## Search over shear strain between [100] and [010] for a chosen band gap of AlGa4In3P8 (Pm)

At which shear strain between [100] and [010] does the band gap of AlGa4In3P8 (Pm) reach 1.71 eV, within 0.01 eV? I answer this with HSE06@PBE calculations in GPAW 26.7.0. I took the structures from an earlier relaxation with r2SCAN. Calculations can be run at 0, +2.25, +4.5 and +6.75 %, but not at values in between or beyond these.

The first run, at 0 %, gives 1.80 eV.

Because the first run, at the end of the range, gave a value that was too high, I could only move in one direction. I chose +2.25 % and obtained 1.76 eV.

Drawing a straight line through the last two points, I expect the target at about +5.1 %. The run at +4.5 %, the nearest setting, gives 1.71 eV.

With that, the target is met and no further runs are needed.